### Search for a target volume per atom in a set of crystals of space group P6/mmm

Among 12 crystals of space group P6/mmm, a crystal with a volume per atom of 20.34 Å³, within 0.90 Å³, is sought. The candidates are calculated individually with PBE in VASP.

The mean atomic mass of each candidate is already known and is listed below.

```
candidate  mean atomic mass (u)
ScTa2                     135.6
CuAu                      130.3
B5C                        11.0
Sr2Ta                     118.7
Al3N                       23.7
KZnI3                      97.0
MgTl4                     168.4
MgCdS4                     44.2
ZrBr3                      82.7
SrDy3Ru                   135.2
LiAl2                      20.3
ScCr2                      49.6
```

For crystals of space group P6/mmm, previous results indicate that the volume per atom is mostly larger where the mean atomic mass is higher. The choice of candidates is guided accordingly.

Calculation begins with CuAu, which gives 17.10 Å³. Since the value falls short of the target, the next candidate has a higher mean atomic mass. This is ScTa2 (135.6 u), which yields 19.88 Å³. This crystal therefore meets the requirement, and the search concludes after two runs.